We are looking for a crystal among 9 crystals that contain tin with a density of states near the Fermi level of 0.09 states/eV per atom, give or take 0.01 states/eV per atom. Each candidate is calculated in turn with PBE+SOC in GPAW. Before these calculations, all structures were relaxed with PBE.

Here are the candidates with their known mean atomic mass:

```
candidate             mean atomic mass (u)
Si3GeSn4 (Pm)                         79.0
CuSn (NiAs type)                      91.1
Mg2Sn (antifluorite)                  55.8
SiGe4Sn3 (Amm2)                       84.3
ZrSnSe4 (P-4m2)                       87.6
Pd6SiGeSn (P-6)                       95.3
Ni3Ag3Sn2 (P-4m2)                     92.1
CaCdSn2 (P4/mmm)                      97.5
Cu3Sn (Pmmn)                          77.3
```

In earlier results for crystals that contain tin, the crystals with a higher density of states near the Fermi level were mostly the ones with a higher mean atomic mass, so we use the mean atomic mass to guide the search.

Starting with Pd6SiGeSn, we get 0.22 states/eV per atom. Too high, so the next candidate should have a lower mean atomic mass. We take SiGe4Sn3 (84.3 u) and get 0.09 states/eV per atom. This is close enough to the target of 0.09 states/eV per atom, so the search ends with this crystal after two runs.